The aim is the strain along [001] under uniaxial stress at which the minimum direct gap of Ba2TaBiO6 (C2/m) comes to 2.452 eV, within 0.007 eV. The runs use PBEsol in VASP 6.6.1. Calculations are available only at -0.75, 0, +0.75 and +1.5 %.

The first run, at 0 %, gives 2.420 eV. This is too low, and a single run does not show which way to go. A second run at -0.75 % gives 2.452 eV. The result lies close enough to 2.452 eV, within the tolerance, and the search is complete.